The question here is at which pressure the density of LiHfTiBiO6 (F-43m) reaches 7.510 g/cm³, within 0.020 g/cm³. Calculations with PBEsol in Quantum ESPRESSO answer it. Keep in mind that we can only run the calculations at 0, 3, 6, 9 and 12 GPa, so the answer has to be one of those settings.

The first run, at 0 GPa, gives 7.274 g/cm³. The current result is too low, and pressure raises the density. Putting those two together, the next setting to try was 3 GPa. It gave 7.388 g/cm³.

A linear estimate from the last two runs suggests 6.2 GPa. I ran the nearest available setting, 6 GPa, and got 7.497 g/cm³. That is within the tolerance, so the search stops here.